For 13 crystals that contain gallium, the question is which one has a volume per atom of 22.08 Å³ within 0.60 Å³. Runs use PET-MAD-S 1.6 with UPET 0.3.1, one crystal at a time.

Known values of mean atomic mass for all candidates:

```
candidate      structure  mean atomic mass (u)
Ga3In2Sb3P2         Imm2                    87
Ga2InB2P5          I-4m2                    43
GaNi2Sb           Pmn2_1                    77
Al2Ga4AsP5            Cm                    47
AlGa4P5              R3m                    46
AlGa3As3P           Pmm2                    61
Al2Ga2InN5           R3m                    38
GaB2As3           Cmc2_1                    53
Al5GaIn2As5N3         Pm                    53
AlGaTeO6         P-42_1m                    36
Ga3InSb4            P3m1                   101
GaInO3                R3                    47
Ga2TeS2           I4_1md                    66
```

The candidates are crystals that contain gallium. Earlier results for crystals that contain gallium indicate that a higher mean atomic mass mostly comes with a larger volume per atom, and this guides which candidate is tried. The first candidate is Al2Ga4AsP5, with a volume per atom of 20.76 Å³. This is too low, so a crystal with a higher mean atomic mass is next: GaB2As3, with 53 u. It gives 16.22 Å³. Contrary to the rule of thumb, GaB2As3 moves the result away from the target, which shows that the mean atomic mass is not the only factor. The search continues. The next candidate, Ga2TeS2, has a higher mean atomic mass of 66 u and gives 25.87 Å³. By linear estimate from the last two results, the target lies near a mean atomic mass of 61 u. The closest remaining candidate, AlGa3As3P at 61 u, gives 22.21 Å³. This matches the target of 22.08 Å³ within the tolerance, so the crystal is the one looked for.